For HfSe2 (Pca2_1), which share of Hf replaced by Ti brings the density to 8.17 g/cm³, within 0.10 g/cm³? We calculate it with r2SCAN, using VASP. The settings we can actually compute are 0, 25, 50, 75 and 100 %, and no others.

We start at 100 % and get 5.56 g/cm³.

The first run used a setting at the end of the range. Its result was too low. Only settings on one side remain. The next run uses 50 %. It gives 6.93 g/cm³.

Fit a straight line to the last two results and the target lands at roughly 5 %. At 0 %, the nearest setting, we get 8.18 g/cm³.

That is inside the tolerance. No further runs are needed.